Calculations with MACE-MPA-0 in MACE were run for CdCuPb2O4 (P4/mmm) to find the pressure giving a volume per atom of 16.3 Å³, within 0.1 Å³. Runs could be carried out only at 0, 1.5, 3 and 6 GPa.

The search began with a run at 0 GPa and a result of 17.0 Å³. The value at that point was too high. Since pressure lowers the volume per atom, the next run used 1.5 GPa, which gave 16.7 Å³. The last two runs, joined by a straight line, pointed to about 3.5 GPa. The next run was therefore made at 3 GPa, the nearest available setting, and gave 16.3 Å³. This was within the tolerance, and the search ended there.